**Searching point defects in crystals that contain antimony for a crystal with a given maximum gap near the Fermi level**

The task is to find which of 11 point defects in crystals that contain antimony has a maximum gap near the Fermi level of 1.3 eV, within 0.1 eV. The maximum gap near the Fermi level is calculated for one candidate at a time with r2SCAN+rVV10 in VASP.

The following table lists the change in volume per atom for each candidate, taken from earlier calculations.

| candidate | crystal structure | defect | change in volume (%) |
|---|---|---|---|
| GeBiSbS4 | R3m | Pb-doped, cell of 28 atoms | −0.03 |
| GeSb2Te3S | R3m | Au-doped, cell of 28 atoms | −0.11 |
| CaSb2O6 | P-31m | 16.7% N | 2.06 |
| Sb2Te3 | R-3m | Bi-doped, cell of 35 atoms | 0.52 |
| GeBi3SbTe7 | P3m1 | 4.76% As | −2.81 |
| SbSeI | Pnma | Br-doped, cell of 24 atoms | 1.33 |
| SnSb2Te2Se2 | R3m | Al-doped, cell of 28 atoms | −1.89 |
| ScGe2SbTe5 | P3m1 | 5% Cl | 0.11 |
| GeBiSbTe4 | R3m | Se-doped, cell of 28 atoms | −0.98 |
| Li3Sb | P6_3/mmc | Pb-doped, cell of 24 atoms | 3.60 |
| GeSb4Te6S | P-3m1 | Hg-doped, cell of 48 atoms | −1.13 |

The choice of candidate follows a trend from earlier results for point defects in crystals that contain antimony: where the change in volume per atom is larger, the maximum gap near the Fermi level is mostly larger as well. The first run, for Hg-doped GeSb4Te6S, yields a maximum gap near the Fermi level of 0.4 eV. To raise the result, the search moves to a larger change in volume per atom, choosing CaSb2O6 with 16.7% N (2.06 %). Its result is 1.8 eV. A straight line through the last two results puts the target at a change in volume per atom of about 0.92 %. Of the remaining candidates, Bi-doped Sb2Te3 comes nearest, at 0.52 %, and gives 0.3 eV. Linear estimate from the last two results: a change in volume per atom of about 1.55 %. Nearest candidate left: Br-doped SbSeI, with 1.33 %, giving 1.3 eV. This crystal is the one that was looked for, and the search ends after four runs.